What we set out to find was the biaxial strain in the (0001) plane that brought the mean nearest-neighbour distance of AlBN2 (R3m) to 1.6471 Å within 0.0010 Å, using PET-OMat-S calculations in UPET 0.3.1. Only the settings -2, -1, 0, +1 and +2 % are admissible for the calculations.

To begin with we ran at 0 %, and the result was 1.6499 Å. Since stretching a crystal usually moves its atoms apart, and our value was too high, we went to -1 % next. It came out at 1.6437 Å. In the end no setting worked. The target of 1.6471 Å lay between the results for -1 % and 0 %, which were neighbours, but neither result fell within the tolerance. The closer one was 0 %, with 1.6499 Å. A straight line between the two results reached the target at about -0.5 %.